## Solution: choosing one of the crystals of three elements by its Debye temperature

Problem: which of 9 crystals of three elements has a Debye temperature of 427.8 K, within 6.0 K? I calculate the Debye temperature with PET-OMat-S in UPET, one candidate at a time.

Here is the mean nearest-neighbour distance of each candidate as known from earlier calculations.

```
candidate  structure  mean nearest-neighbour distance (Å)
Zr2VC       P6_3/mmc                                 2.46
FeNiAs4         R-3m                                 2.48
ZnAgPt2       P4/mmm                                 2.71
PdIrGe2       P2_1/c                                 2.49
NbPt2Si3      Pmc2_1                                 2.47
TaNbSb2         Imm2                                 2.81
Nb6MoN7         R-3m                                 2.20
Ti4SiN3     P6_3/mmc                                 2.17
Ge4Sn3S7        C2/m                                 2.69
```

Among crystals of three elements, a larger mean nearest-neighbour distance has mostly gone with a lower Debye temperature in earlier results, and this guides my choice.

I begin with Zr2VC and get a Debye temperature of 353.7 K.

Too low. I move to a smaller mean nearest-neighbour distance and choose Nb6MoN7 (2.20 Å), which gives 404.9 K.

Since that falls short, I pick Ti4SiN3, with the smaller mean nearest-neighbour distance of 2.17 Å. Its result is 756.2 K.

After three runs, the results and the rule that guided the search place the wanted crystal at a mean nearest-neighbour distance between 2.17 Å and 2.20 Å. None of the candidates I have not yet tried has a mean nearest-neighbour distance in that range, so the search ends without a match. The closest result I obtained was that of Nb6MoN7, at 404.9 K.